At which biaxial strain in the (100) plane does the minimum direct gap of Mg3HgO4 (Cmmm) reach 0.97 eV, within 0.01 eV? We answer this with calculations using PBE in CP2K 2026.2. Runs are available at -2.25, -1.5, -0.75 and 0 % and at no other settings.

The first run, at -2.25 %, gives 1.01 eV.

The value from the first run, made at the end of the range, is too high. The remaining settings all lie on one side, so -1.5 % comes next. It yields 0.97 eV.

That result is close enough to 0.97 eV, and we can stop.